At which pressure does the lattice parameter c of LiNbO3 (R-3c) come to 13.4965 Å, give or take 0.0300 Å? We answer this with PET-MAD-S 1.6+D3(BJ) runs in UPET 0.3.1. The available settings are limited to 0, 5, 10 and 20 GPa, and the answer must be sought among these.

At 20 GPa the first run comes out at 13.1141 Å. 10 GPa is the next setting to try, since the current value is too low and pressure usually shortens the lattice parameters. It comes out at 13.3589 Å.

Going by a linear estimate, about 4.4 GPa. The nearest setting is 5 GPa, giving 13.4953 Å. Good enough. At 5 GPa the result is 13.4953 Å, so we stop here after three runs.